Finding the share of Co replaced by Ir that gives AlCo (CsCl type) the right Debye temperature

Calculations with PET-OMAD-S in UPET 0.3.1 are used to track down the share of Co replaced by Ir at which the Debye temperature of AlCo (CsCl type) comes to 481.06 K, allowing a margin of 10.00 K. Because runs can only be performed at 0, 33.3, 66.7 and 100 %, the question comes down to choosing among these settings.

To begin with, a run at 100 % gives 404.11 K. The search began at the edge of the range, where the result turned out too low. That narrowed the options to settings on one side only, and the following run, with 66.7 %, gives 421.68 K. Since the last step was on course but too small, the next run is placed further along, at 0 %, and yields 625.33 K. On a linear estimate, the target lies at about 47 %. The nearest setting that can be used is 33.3 %, and it gives 485.05 K. That is within the tolerance, so the search ends there, after four runs.